Using PBEsol in VASP 6.6.1, candidates from 15 crystals of space group I-4m2 are calculated one after the other until one has a Young's modulus within 8 GPa of 158 GPa. Mean nearest-neighbour distances for each candidate, from earlier calculations:

```
candidate   mean nearest-neighbour distance (Å)
KLiMnS2                                   2.605
Al3As2P                                   2.420
Ga3As2P                                   2.409
Be2CdS3                                   2.183
TiSi2C3                                   1.915
YScIn2N4                                  2.263
GaIn2As3                                  2.555
YTaSiGeO8                                 1.774
Cd3Te2Se                                  2.734
HfTiSi2S8                                 2.192
CdHg2Te3                                  2.817
Zn2Cd3TeS4                                2.452
In3As2P                                   2.597
Al4GaAs3N2                                2.215
KLiHgTe2                                  3.030
```

Among crystals of space group I-4m2, a larger mean nearest-neighbour distance has mostly gone with a lower Young's modulus in earlier results, so the choice is made with that in mind.

1. Starting with Zn2Cd3TeS4, the result is 51 GPa.
2. With the value too low, TiSi2C3 comes next for its smaller mean nearest-neighbour distance of 1.915 Å, and it gives 216 GPa.
3. The linear estimate from the last two results is a mean nearest-neighbour distance of about 2.104 Å. Of the crystals left, Be2CdS3, at 2.183 Å, is nearest, and it gives 102 GPa.

All three runs are done, and the search stops without a crystal that meets the target of 158 GPa. By the rule we followed and the values in hand, the mean nearest-neighbour distance should lie between 1.915 Å and 2.183 Å. Among the candidates not yet tried, none lies there. Best so far: Be2CdS3, with 102 GPa.